A search was made for the biaxial strain in the (001) plane at which the mean nearest-neighbour distance of BaPd2AsP (P4/mmm) equals 2.677 Å to within 0.001 Å, using PBEsol as implemented in GPAW. Calculations are available only at 0, +1, +2 and +3 %, so the search is confined to these settings.

Starting at 0 %, the calculation gives 2.665 Å. It is known that stretching a crystal usually moves its atoms apart. As the result so far was too low, the search continued with +1 %, yielding 2.670 Å. According to a linear estimate from the last two runs, the target lies near +2.4 %. At +2 %, the nearest setting available, the calculation yields 2.677 Å. This lies within the tolerance, and the search ended there.

The following table gathers all of the runs described above, arranged in the order in which they were made.

| strain (%) | mean nearest-neighbour distance (Å) |
|---|---|
| 0 | 2.665 |
| 1 | 2.670 |
| 2 | 2.677 |